The goal was to identify which of 13 crystals that contain arsenic has a minimum optical phonon frequency of 89 cm⁻¹ to within 3 cm⁻¹. For this purpose, the minimum optical phonon frequency was calculated with PET-OMat-S in UPET, one candidate after another.

Values of the bulk modulus for all candidates are available from earlier calculations and are listed below.

| candidate | bulk modulus (GPa) |
|---|---|
| ZrHfAs3Se (P4mm) | 110 |
| Al2In4As3P3 (Cm) | 59 |
| GaIn4Sb3As2 (R3m) | 41 |
| Lu3AsSe3 (R3m) | 50 |
| GaInAsP (P3m1) | 57 |
| MgSnAsP (I2_12_12_1) | 49 |
| Li2TaAsO6 (R-3) | 161 |
| Ga3AsPN (P3m1) | 80 |
| Al3Ga3Bi2SbAs3 (Cm) | 49 |
| GaIn4As3P2 (R3m) | 53 |
| AlGa2As3 (Imm2) | 62 |
| Ba2Pd4As3P (P4mm) | 59 |
| B4As2PN (P-42m) | 164 |

Earlier results for crystals that contain arsenic link a higher bulk modulus to a higher minimum optical phonon frequency in most cases, and this tendency served as a guide in choosing among them.

1. For the first candidate, Al2In4As3P3, we obtain a minimum optical phonon frequency of 45 cm⁻¹.
2. This is below the target, so we turned to a crystal with a higher bulk modulus, namely ZrHfAs3Se (110 GPa), which gives 89 cm⁻¹.

Its value matches the target of 89 cm⁻¹ within the tolerance, so this is the crystal that was sought.